Target uniaxial stress for KH (rock salt): search over strain along [111] under uniaxial stress

Goal: a uniaxial stress of -0.5 GPa for KH (rock salt), within 0.1 GPa, by varying the strain along [111] under uniaxial stress. All runs use r2SCAN in VASP 6.6.1. Runs are possible only at -2, -1, +1 and +2 %.

The search starts at +1 % with a result of 0.3 GPa.
It is known that more stretching needs more tensile stress. As the value so far is too high, -1 % is chosen next and yields -0.2 GPa.
A straight line through the last two runs reaches the target at about -2.2 %. The nearest available setting, -2 %, gives -0.5 GPa.
This meets the target -0.5 GPa within the tolerance. The search ends here, after three runs.